## Finding the share of P replaced by As that gives MoP (WC type) a chosen mean nearest-neighbour distance

This page records a search for the share of P replaced by As at which the mean nearest-neighbour distance of MoP (WC type) comes to 2.457 Å, with a tolerance of 0.003 Å. All runs use MS0 in VASP. The runs are restricted to 0, 33.3, 66.7 and 100 %. No other settings can be used.

We start at 33.3 %, which gives 2.467 Å.
Too high, then, and with one run there is no telling which direction helps. A run at 100 % follows and yields 2.536 Å.
Since the last step took the result further from the target, we go the other way to 0 %. The result is 2.450 Å.
Since 0 % and 33.3 % are next to each other among the settings and the target of 2.457 Å lies between their results, there is nothing further to try. Neither is within the tolerance. The nearer result is 2.450 Å, for 0 %, and a straight line between the two reaches the target at about 14 %.

All of the runs above are collected in the following table, in the order in which they were made.

| share replaced (%) | mean nearest-neighbour distance (Å) |
|---|---|
| 33.3 | 2.467 |
| 100 | 2.536 |
| 0 | 2.450 |